Finding the biaxial strain in the (0001) plane that gives MgGeN2 (R3m) the wanted in-plane stress

Goal: the biaxial strain in the (0001) plane that brings the in-plane stress of MgGeN2 (R3m) to 5.6 GPa, within 0.7 GPa. Each run is a calculation with PBEsol in Quantum ESPRESSO 7.5. The setup allows runs at -2.4, -1.2, +1.2 and +2.4 %, with no settings in between or beyond these.

At -1.2 % the result is -4.2 GPa. So far the result is too low. It is known that more stretching needs more tensile stress. That points to +2.4 % as the next setting, and it gives 7.1 GPa.

With the target between the runs at -1.2 % and +2.4 %, the next one is at +1.2 %, giving 3.8 GPa. The available settings do not allow a result within the tolerance of the target. The two neighbours +1.2 % and +2.4 % bracket the target of 5.6 GPa, but both miss it. The better of them is +2.4 %, with 7.1 GPa. Drawing a straight line between their results, the target is reached at about +1.9 %.